Which of these 8 crystals of space group R-3m that contain chlorine has a band gap of 3.19 eV, within 0.20 eV? We'll check them one by one, using SCAN in VASP 6.6.1. Structures first, then these numbers. The structures were relaxed with PBE.

Here's the mean atomic mass of each candidate. That part is known already.

| candidate | mean atomic mass (u) |
|---|---|
| Sn2SbCl | 99 |
| Na2Ti3Cl8 | 36 |
| CsNaCl2 | 57 |
| GePbCl4 | 70 |
| Sn8Sb4BrCl3 | 101 |
| SrCaCl4 | 45 |
| SnPbCl4 | 78 |
| Sn8Sb4Br3Cl | 107 |

Here is a useful trend. Among crystals of space group R-3m that contain chlorine, when the mean atomic mass is higher, the band gap is mostly smaller. Earlier results show this. We follow it. For CsNaCl2, the band gap is 5.17 eV. That's our starting point. Too high. So next we want a higher mean atomic mass. That's SnPbCl4, at 78 u. It gives 3.31 eV. Good. This is the crystal we wanted.